For Si2CN4 (Aea2), the biaxial strain in the (001) plane giving a mean nearest-neighbour distance of 1.524 Å within 0.001 Å is located by calculations with GFN1-xTB in tblite. Runs can be performed at 0, +1.2, +2.4 and +3.6 %, and at no other setting.

At 0 %, the first run yields 1.510 Å.

It is known that stretching a crystal usually moves its atoms apart. As the value was too low, the search moved to +1.2 %, and the result was 1.517 Å.

A linear estimate based on the last two runs points to about +2.4 %, and the nearest available setting, +2.4 %, yields 1.524 Å.

This meets the target within the tolerance. In total, three runs were needed.

The table below lists all runs described above, in the order in which they were made.

| strain (%) | mean nearest-neighbour distance (Å) |
|---|---|
| 0 | 1.510 |
| 1.2 | 1.517 |
| 2.4 | 1.524 |